# Worked example: the share of S replaced by Cl at which Al2HgS4 (P-42m) reaches a given lattice parameter c

Here the share of S replaced by Cl is varied until the lattice parameter c of Al2HgS4 (P-42m) lies within 0.070 Å of 5.908 Å. Every run uses PBE and the unnamed program. It should be borne in mind that the computations are limited to 0, 6.25, 12.5 and 25 %.

The opening run is made at 12.5 %, and it returns 6.405 Å.

This is too high, and a single run cannot tell us which way to go, so a second run is made at 0 %. It gives 5.902 Å.

This meets the target of 5.908 Å within the tolerance, and the search ends after two runs.

To hit 5.908 Å exactly, interpolation between the runs points to a setting of about 0.15 %.